**Strain along [100] under uniaxial stress required for a given uniaxial stress in AlClO (Pmmn)**

At what strain along [100] under uniaxial stress does the uniaxial stress of AlClO (Pmmn) come to -4.4 GPa, within 0.4 GPa? Calculations with r2SCAN+rVV10 in VASP answer this. Values exist only at -2, -1, +1 and +2 %, with no intermediate settings.

Run one, at +2 %, gives 3.7 GPa. With the current value too high, the search moves to -1 %, because more stretching needs more tensile stress. This setting gives -2.1 GPa.

A straight line through the last two runs reaches the target at about -2.2 %, and the nearest available setting, -2 %, gives -4.3 GPa. This is within the tolerance of the target, and the search ends.